Using PBE in the unnamed code, we go through 13 films that contain titanium one by one, looking for a density of states near the Fermi level of 1.675 states/eV per atom within 0.030 states/eV per atom. For each candidate, the mean nearest-neighbour distance from earlier calculations is as follows.

| candidate | crystal structure | film | mean nearest-neighbour distance (Å) |
|---|---|---|---|
| TiNiGe2(100) | Pmn2_1 | 9.8 Å | 2.48 |
| TiAl3(100) | I4/mmm | 3.9 Å | 2.69 |
| Ti3Au(111) | Cu3Au type | 13.9 Å | 2.86 |
| TiPtSi2(010) | Pmc2_1 | 4.7 Å | 2.47 |
| TiFeB2(100) | Pmn2_1 | 6.0 Å | 1.96 |
| TiTaAl4(010) | Amm2 | 3.9 Å | 2.75 |
| Ti4O5(100) | I4/m | 9.9 Å | 2.00 |
| ZrTiSi2(010) | – | 8 Å, Zr at the surface | 2.65 |
| TiS(10-10) | – | 8 Å, S at the surface | 2.40 |
| Zr2TiTaSi4(100) | – | 8 Å, Ta at the surface | 2.51 |
| Ti3NbAl2C2(11-20) | P3m1 | 7.7 Å | 2.24 |
| ZrHfTiN3(010) | Imm2 | 6.7 Å | 2.16 |
| Ti2O(10-11) | – | 11 Å, Ti at the surface | 2.09 |

Among films that contain titanium, a larger mean nearest-neighbour distance has mostly gone with a higher density of states near the Fermi level in earlier results. We use that to guide the choice.

The first candidate is Ti3NbAl2C2(11-20), and its density of states near the Fermi level comes out as 0.701 states/eV per atom.

That is too low, so a crystal with a larger mean nearest-neighbour distance is next: Ti3Au(111), whose mean nearest-neighbour distance is 2.86 Å. It gives 1.684 states/eV per atom.

So this is the one, and no further candidates need checking.